We search among 12 crystals that contain nickel for a crystal with a density of 12.868 g/cm³, within 0.200 g/cm³. We calculate the density for one candidate at a time with PBE in VASP. For every candidate, the mean atomic mass is already known and appears in the table below.

<table>
<tr><th>candidate</th><th>structure</th><th>mean atomic mass (u)</th></tr>
<tr><td>Ni3Pt3Si2Ge</td><td>P-6</td><td>99</td></tr>
<tr><td>Ni2PdPtSi4</td><td>Pm</td><td>66</td></tr>
<tr><td>Cr3NiO6</td><td>R3</td><td>31</td></tr>
<tr><td>Al5NiPt4</td><td>P3m1</td><td>97</td></tr>
<tr><td>MnIn2Ni4Re</td><td>P4/mmm</td><td>88</td></tr>
<tr><td>TaNiWMo</td><td>F-43m</td><td>130</td></tr>
<tr><td>Fe4Co3Ni</td><td>Cmmm</td><td>57</td></tr>
<tr><td>Ni3HgO4</td><td>Pm-3n</td><td>55</td></tr>
<tr><td>In2Ni3Sb2</td><td>C2/m</td><td>93</td></tr>
<tr><td>Fe3Ni3AsP2</td><td>Pm</td><td>53</td></tr>
<tr><td>TiZnNiCu</td><td>P4mm</td><td>59</td></tr>
<tr><td>Ni5Te8</td><td>C2/m</td><td>101</td></tr>
</table>

The choice follows a trend from earlier results: among crystals that contain nickel, a higher mean atomic mass mostly comes with a higher density.

1. The search begins with TiZnNiCu, which yields 7.234 g/cm³.
2. This is too low, so we turn to a crystal with a higher mean atomic mass: TaNiWMo, with a mean atomic mass of 130 u, gives 14.056 g/cm³.
3. The value exceeds the target. We therefore choose Ni5Te8, whose mean atomic mass is lower at 101 u, and obtain 7.678 g/cm³.

The results to date and the search rule narrow the mean atomic mass of the wanted crystal to the range from 101 u to 130 u. No candidate that we have not yet tried falls within it, so the search stops after three runs. The closest value comes from TaNiWMo, at 14.056 g/cm³.